### Finding a crystal with a required static permittivity among crystals of space group P1

This section shows how to search a set of 12 crystals of space group P1 for a static permittivity of 12.56, within 0.20. The static permittivity of each candidate is calculated in turn with r2SCAN in the unnamed code. Before we begin, it is helpful to see the band gap of each candidate. The values in the table come from earlier calculations.

```
candidate,band gap (eV)
In4Se5S,1.6
KNaLi6Pb2O8,2.0
GaAg2BSe3S,1.6
Zn4Si3GeN8,3.2
Zn4SiGe3N8,2.4
Na2H6SeSO10,4.8
Cs3KTl4O4,1.7
Si2GeN4,4.3
GaAg2BSeS3,1.9
GeSnSeS3,2.3
Si3GeN4O2,4.9
GeSn3Se2S6,2.2
```

Within crystals of space group P1, earlier results show that the static permittivity is mostly lower when the band gap is larger. This observation guides the choice that follows.

1. A first calculation is made for Zn4SiGe3N8. The result is 9.51.
2. Because this is too low, the next run is for In4Se5S, a crystal with a smaller band gap (1.6 eV). It yields 12.47.

This crystal therefore meets the target of 12.56, and the search is complete. It took two runs.